So here's the problem: of 12 crystals of four elements, which one has an effective electron mass of 0.81 mₑ, to within 0.02 mₑ? We'll compute the effective electron mass one candidate at a time, with PBEsol in SIESTA. Just so it's clear, the relaxation of the structures was done earlier, with r2SCAN. From earlier calculations, we already know the band gap of each candidate:

\begin{tabular}{lr}
\hline
candidate & band gap (eV) \\
\hline
LuYSi2O7 (C2) & 4.7 \\
Hf2SiSnO8 (Pmmm) & 1.8 \\
SrCaHf2O6 (I-42m) & 4.1 \\
Ba2TiPbO6 (P4/mmm) & 0.6 \\
Mg2Ge2Sb3P (C2) & 0.5 \\
Ca8BiAs3O2 (Amm2) & 1.2 \\
Ba2HgB2O6 (R-3m) & 1.8 \\
LaAl2BiO6 (P4/mmm) & 2.9 \\
ZrTiGe2O6 (Pmm2) & 1.5 \\
Ca4BiAsO (Cmcm) & 1.0 \\
CaMg2WO6 (P2\_1/c) & 2.9 \\
NaLi3Ta4O12 (R32) & 3.0 \\
\hline
\end{tabular}

For crystals of four elements, the band gap and the effective electron mass have mostly risen together in earlier results: a larger band gap, a larger effective electron mass. That tells us where to look next. Let's begin with Ba2HgB2O6. Its effective electron mass is 0.41 mₑ. Too low. We go to a larger band gap and take SrCaHf2O6, whose band gap is 4.1 eV. That gives 0.81 mₑ. This is close enough to the target of 0.81 mₑ, so the search can stop with this crystal.